Adjusting the pressure to reach a target band gap in SiGeO4 (Ima2)

Here it is shown how the pressure can be found at which the band gap of SiGeO4 (Ima2) equals 3.96 eV to within 0.01 eV. Each run is a calculation with PBE in GPAW. For this question, the settings at which runs can be carried out are 0, 1.5, 3 and 6 GPa, and no others.

To begin with, a calculation is made at 0 GPa. It gives 3.90 eV. The first run was made at an end of the range, and the value obtained was too low. Only the settings on one side therefore remain, so 3 GPa is tried next. It gives 4.03 eV. From the last two runs, a straight line gives about 1.4 GPa for the target. The closest available setting, 1.5 GPa, is chosen, and 3.96 eV is found. This is within the tolerance, so the search is complete.